The question is at which share of Sn replaced by Hf the effective electron mass of SiGeSn2O8 (I-4) reaches 0.50 mₑ, to within 0.05 mₑ. Calculations with VASP 6.6.1 at the PBEsol level are used to answer it. Calculations are, however, available only at 0, 25, 50, 75 and 100 %, so the answer must be drawn from these settings alone.

The calculation at 25 % returns 0.27 mₑ. The result lies below the target, but one run cannot indicate the direction to move. A second run at 0 % gives 0.21 mₑ. The change moved the value away from the target, and 75 %, on the opposite side, is tried next. This yields 0.50 mₑ. This agrees with the target of 0.50 mₑ to within the tolerance, and the search ends after three runs.

The table that follows sets out all of these runs in the sequence in which they were performed.

\begin{tabular}{lr}
\hline
share replaced (\%) & electron mass (mₑ) \\
\hline
25 & 0.27 \\
0 & 0.21 \\
75 & 0.50 \\
\hline
\end{tabular}